# Selecting a crystal from crystals that contain aluminium by its band gap

Goal: one of 10 crystals that contain aluminium with a band gap of 4.33 eV, within 0.20 eV. Candidates are calculated singly with r2SCAN+rVV10 in VASP. For the structures, I used the result of a relaxation with LDA done before these runs. The candidates and their known mean atomic mass are as follows.

```json
[
  {"candidate": "ScAlMgO4", "structure": "R3m", "mean atomic mass (u)": 22.89},
  {"candidate": "GaAlSb2", "structure": "Cm", "mean atomic mass (u)": 85.06},
  {"candidate": "Al3SbAsP", "structure": "Imm2", "mean atomic mass (u)": 51.43},
  {"candidate": "LuScAl2O6", "structure": "I-42m", "mean atomic mass (u)": 36.99},
  {"candidate": "Y3AlGaIn3N8", "structure": "Cm", "mean atomic mass (u)": 51.25},
  {"candidate": "Mg2Sc2AlGaO8", "structure": "Pm", "mean atomic mass (u)": 25.94},
  {"candidate": "Sc2AlIn3N6", "structure": "C2/m", "mean atomic mass (u)": 45.45},
  {"candidate": "Ti4TaNb2Al9", "structure": "Pmmm", "mean atomic mass (u)": 50.07},
  {"candidate": "AlN", "structure": "NiAs type", "mean atomic mass (u)": 20.49},
  {"candidate": "LuYAl2O6", "structure": "I-42m", "mean atomic mass (u)": 41.38}
]
```

For crystals that contain aluminium, earlier results link a higher mean atomic mass to a lower value of band gap in most cases. I pick candidates with this in mind.

The search begins with ScAlMgO4. Its band gap is 5.19 eV.

Too high, so I move to a higher mean atomic mass and pick LuScAl2O6 (36.99 u). The result is 3.51 eV.

Drawing a straight line through the last two points, I expect the target near a mean atomic mass of 30.11 u. I take Mg2Sc2AlGaO8, at 25.94 u the nearest one left, and get 4.48 eV.

That matches the target of 4.33 eV within the tolerance, and I stop after three runs.